Search over share of Zn replaced by Mg for a set lattice parameter a in ZnS (zinc blende)

This search looks for the share of Zn replaced by Mg giving ZnS (zinc blende) a lattice parameter a of 5.645 Å, with a tolerance of 0.010 Å. Each run is a PET-OMAD-S calculation in UPET. For reference, the available settings are 0, 25, 50, 75 and 100 %, and no others.

First run at 75 %: 5.578 Å. As the value is too low and a single run gives no direction, the next run is at 50 %. It comes out at 5.504 Å. By a linear estimate the target sits at about 98 %, so the next run is at the nearest available setting, 100 %. Result: 5.650 Å. That is within the tolerance of the target, so the search stops here after three runs.

Summary of the runs, in chronological order:

```
share replaced (%)  a (Å)
75                  5.578
50                  5.504
100                 5.650
```